The task is to find which of 8 crystals of three elements has a minimum direct gap of 2.3 eV, within 0.1 eV. The minimum direct gap is calculated with PBEsol in the unnamed plane-wave code, one candidate at a time.

The following table gives, for each candidate, the formation energy obtained in earlier calculations.

| candidate | formation energy (eV/atom) |
|---|---|
| Si3SnO8 (C2/m) | -2.4301 |
| In5AsP4 (Imm2) | -0.2039 |
| K5AgS3 (P-62m) | -0.8265 |
| Si3Ge3N8 (C2) | -0.6204 |
| MgZn4Te5 (R3m) | -0.4726 |
| SnPb3O6 (R-3) | -1.2006 |
| InBO3 (R-3c) | -2.1045 |
| KAuS (Cmcm) | -0.7328 |

In earlier results for crystals of three elements, the crystals whose formation energy is higher mostly have a minimum direct gap that is smaller. This trend guides the choice.

The first candidate is K5AgS3, whose minimum direct gap comes out as 1.2 eV.

The result lies below the target. We therefore turn to a crystal with a lower formation energy, namely SnPb3O6 (-1.2006 eV/atom), and obtain 1.4 eV.

The value falls short, so we pick InBO3, whose formation energy is lower at -2.1045 eV/atom. It yields 3.3 eV.

The search therefore finishes without finding the crystal it was meant to find. From the values obtained and the rule behind the choice of candidates, one expects that crystal to have a formation energy in the range from -2.1045 eV/atom to -1.2006 eV/atom. The candidates still untried all lie outside this range. The closest value seen so far is 1.4 eV, obtained for SnPb3O6.